Selection among crystals that contain indium by effective electron mass

Among 9 crystals that contain indium, one with an effective electron mass of 0.129 mₑ, within 0.010 mₑ, is sought. Calculations use LDA in CP2K, one candidate per run. Known band gaps of the candidates, from earlier calculations, are as follows.

```
candidate     structure  band gap (eV)
GaInCdO4            R3m           0.64
YAl2Ga2InSb6         Cm           0.36
GaIn2P3              Cm           0.63
AlInTeSe             Pm           0.59
Y2In5N7            R-3m           0.89
YInO3               R3c           2.68
Sc3InSe3S3          R3m           0.98
YScGaInN4          P2/m           1.46
Y3AlInN5            R3m           0.89
```

For crystals that contain indium, earlier results show that those with a larger band gap mostly have a larger effective electron mass. The next candidate is chosen on this basis.

1. First run: GaInCdO4, giving 0.149 mₑ.
2. Since the value exceeds the target, AlInTeSe is chosen next for its smaller band gap of 0.59 eV. Result: 0.119 mₑ.

This crystal is the one sought. The search is complete.